The aim of this experiment is to find the strain along [001] under uniaxial stress at which Ga2In2SbAs2P (Pmm2) has a uniaxial stress of -0.61 GPa, with a tolerance of 0.08 GPa. The runs use revPBE+D3(BJ) in CP2K 2026.2. We can perform runs at -1.6, -0.8, +0.8 and +1.6 %, but at no other settings.

Run 1 is made at -1.6 %. It gives -0.85 GPa.

The present result is too low, and more stretching needs more tensile stress. This points to -0.8 % as the next setting. There the value comes out at -0.43 GPa.

No available setting meets the target. The neighbouring settings -1.6 % and -0.8 % give results on either side of -0.61 GPa, yet both fall outside the tolerance. Of the two, -0.8 % comes closest at -0.43 GPa, and linear interpolation places the target at about -1.14 %.